The question was at which biaxial strain in the (110) plane the volume per atom of Li3PS4 (I-42m) reached 19.98 Å³, within 0.02 Å³. I answered it with calculations using PBE in VASP 6.6.1. The set of settings open to calculation was -0.75, 0, +0.75 and +1.5 %, and nothing else.

The starting point was +1.5 %, and the run there gave 20.13 Å³.

With the result too high, I used the fact that stretching a crystal usually gives it more volume to pick the side of the next step. 0 % gave 19.82 Å³.

The last two runs, joined by a straight line, pointed to about +0.77 %. The closest setting I could use was +0.75 %, and it gave 19.97 Å³.

That was within the tolerance of the target, so the search stopped there.